# Screening crystals that contain zinc for a given bulk modulus

Target: bulk modulus = 69.8 GPa ± 3.0 GPa. Candidates: 10 crystals that contain zinc. Method: PBEsol in Quantum ESPRESSO 7.5, one candidate per run.

Values of formation energy for the candidates, from earlier calculations:

\begin{tabular}{lr}
\hline
candidate & formation energy (eV/atom) \\
\hline
Y3Zn2Tl (P-3m1) & -0.3847 \\
Zn2Cd2SeS3 (P3m1) & -0.6639 \\
Mg2ZnCdS4 (C2/m) & -0.9952 \\
Ca3ZnO4 (Pm-3m) & -2.5755 \\
Mg3ZnO4 (P4/mmm) & -2.4332 \\
MgZn2Se3 (P3m1) & -0.8298 \\
Mg2ZnCdTe4 (Pm) & -0.5846 \\
MgZn2Se3 (I-4m2) & -0.8342 \\
ZnBeS2 (P3m1) & -0.9174 \\
Zn2HgS3 (I-4m2) & -0.5935 \\
\hline
\end{tabular}

Among crystals that contain zinc, a higher formation energy has in earlier results mostly gone with a lower bulk modulus. The choice of candidates follows this rule.

Starting with Ca3ZnO4, the calculated bulk modulus is 125.6 GPa. Since the value lies above the target, Mg2ZnCdS4 is chosen for its higher formation energy of -0.9952 eV/atom. It yields 83.5 GPa. A linear estimate gives about -0.4809 eV/atom for the formation energy required. Among the candidates not yet calculated, Y3Zn2Tl is closest at -0.3847 eV/atom. Its result is 68.2 GPa. The tolerance is met, and this crystal is the one looked for. The search took three runs.